**Finding the strain along [001] under uniaxial stress that gives Pb7SeS6 (C2/m) a target volume per atom**

This search asks which strain along [001] under uniaxial stress gives Pb7SeS6 (C2/m) a volume per atom of 27.573 Å³, within 0.007 Å³. The calculations are done with CHGNet 0.3.0 in the chgnet package. Runs can be done at -1, 0, +1 and +2 %, but not at any setting in between or beyond.

We start at 0 % and get 27.617 Å³. The value we have is too high, and we know that stretching a crystal usually gives it more volume. That points us to -1 %. This run gives 27.575 Å³. That falls close enough to 27.573 Å³, and the search is done.